Strain along [1-100] under uniaxial stress as a control on the uniaxial stress of Al2GaInN4 (P3m1)

At which strain along [1-100] under uniaxial stress does the uniaxial stress of Al2GaInN4 (P3m1) come to -1.14 GPa, within 0.20 GPa? Calculations with PET-OMAD-S in UPET 0.3.1 are used to answer this. The available settings were limited to -1, -0.5, +0.5 and +1 %.

Starting at -1 %, the calculation gives -2.39 GPa.

The value so far is too low. Since more stretching needs more tensile stress, the next setting is -0.5 %, which gives -1.22 GPa.

This is within the tolerance, and the search ends after two runs.